## Dependence of the strain normal to the plane of ZrTi9Ge6 (Amm2) on the biaxial strain in the (010) plane

Calculations with PBEsol, performed in GPAW, are used to find the biaxial strain in the (010) plane at which ZrTi9Ge6 (Amm2) has a strain normal to the plane of -0.990 %, allowing a deviation of 0.100 %. Calculations are available only at the settings -1.6, -0.8, +0.8 and +1.6 %.

A first calculation at -0.8 % gives a value of 0.509 %. It is established that a crystal that is stretched in a plane usually gets thinner across it. Since the value so far is too high, the search moved to +1.6 %, where the calculation gave -1.016 %. This meets the target of -0.990 % within the tolerance, and the search concludes after two runs.